This section looks for the biaxial strain in the (010) plane at which the density of GaIn2As2N (Imm2) comes to 5.607 g/cm³ (to within 0.009 g/cm³). The calculations use PET-OMat-S in UPET 0.3.1. A run may be requested at 0, +0.8, +1.6 and +2.4 %, but not at any other setting.

We begin at 0 %, which gives 5.730 g/cm³. As things stand the result is too high. We know that stretching a crystal usually lowers its density, and this points towards +0.8 %. That setting gives 5.668 g/cm³. From the last two runs, a linear estimate places the target near +1.59 %. The run at +1.6 %, the nearest available, yields 5.606 g/cm³. That is close enough to the target to count, and the search ends here.